The question now is at which pressure the density of Zr4As4C (I4/mmm) reaches 4.937 g/cm³, to within 0.020 g/cm³. I answer it with PBEsol calculations in GPAW 26.7.0. My calculations are limited to the following settings: 0, 1.5, 3 and 6 GPa.

Starting at 0 GPa, I find 4.863 g/cm³. So far the result is too low, and I know that pressure raises the density. That points me to 1.5 GPa. It gives 4.949 g/cm³. This is close enough to the target of 4.937 g/cm³, and the search ends after two runs.